Among 13 crystals that contain mercury, we search for one with a volume per atom of 28.1 Å³, within 0.4 Å³. Candidates are calculated one at a time with LDA in CP2K. Each candidate's mean atomic mass is already available, as listed below.

\begin{tabular}{lr}
\hline
candidate & mean atomic mass (u) \\
\hline
ZnHgS2 (P6\_3mc) & 83 \\
CdHg6Te4Se3 (R3m) & 147 \\
ZnHg5SeS5 (P2) & 109 \\
Hg2Pb (P6/mmm) & 203 \\
Zn2HgBiP (P4mm) & 114 \\
HgSe (wurtzite) & 140 \\
HgTe (P6\_3/mmc) & 164 \\
Ga2HgTe4 (I-4) & 121 \\
HgPbTe2 (P3m1) & 166 \\
Cs2HgO2 (I4/mmm) & 100 \\
Zn2CdHgTe4 (P3m1) & 119 \\
Hg5TeSeS3 (Imm2) & 131 \\
HgCdTe2 (R3m) & 142 \\
\hline
\end{tabular}

In crystals that contain mercury, earlier results link a higher mean atomic mass mostly to a larger volume per atom. This trend guides which candidate comes next. The volume per atom of HgTe, the first candidate, comes out as 32.7 Å³. The value is above the target. A candidate with a lower mean atomic mass, Hg5TeSeS3 at 131 u, gives 27.1 Å³. By a straight line through the two latest results, the target lies near a mean atomic mass of 137 u. HgSe, at 140 u, is nearest and gives 28.2 Å³. The target of 28.1 Å³ is met by HgSe, at 28.2 Å³, after three runs.